### A search for a wanted bulk modulus among crystals of space group C2/m

Which of 13 crystals of space group C2/m has a bulk modulus of 188.8 GPa, within 10.0 GPa? Calculations in MACE 0.3.16 with MACE-MPA-0 answer this, one candidate after another. The volume per atom of every candidate is known from earlier calculations. It is shown below.

```
candidate   volume per atom (Å³)
Ta2As3P                     17.7
Fe3CoNi8                    11.2
VMoSn2S8                    21.9
Sr2HfPbO6                   14.5
ZrWSn2S8                    23.3
Al8CoNi3                    15.2
Nb2W5                       16.6
Sc2Sn2O7                    14.8
FeNi2B3                      7.9
WSiGe                       14.3
CrWB8                        8.1
ZrTaCo4Si4                  13.0
ZrTi2MoSi4                  16.0
```

For crystals of space group C2/m, earlier results link volume per atom and bulk modulus. When the volume per atom is larger, the bulk modulus is mostly lower. This guides the search.

The first crystal tried is Nb2W5. The result is 322.7 GPa.

The result is too high. The search moves to a larger volume per atom. The next candidate is ZrWSn2S8, at 23.3 Å³. It yields 38.0 GPa.

The result is too low. The search moves to a smaller volume per atom. The next candidate is Ta2As3P, at 17.7 Å³. It yields 145.3 GPa.

The search ends here without a match. The results so far, together with the rule that guided the search, place the wanted volume per atom between 16.6 Å³ and 17.7 Å³. None of the untried candidates has a volume per atom in that range. The closest result was that of Ta2As3P, at 145.3 GPa.